The task is to locate the strain along [001] under uniaxial stress for which the volume per atom of CdTe (rock salt) equals 28.115 Å³, with a tolerance of 0.020 Å³. All runs use HSE06 in VASP 6.6.1. Runs can be carried out at -0.8, 0, +0.8 and +1.6 %, and at no other settings.

For the first run, at −0.8 %, the value obtained is 27.906 Å³. It is known that stretching a crystal usually gives it more volume. With the current value too low, the search therefore continues at +0.8 %, where the result is 28.114 Å³. The result is close enough to the target value of 28.115 Å³, so the search ends after two runs.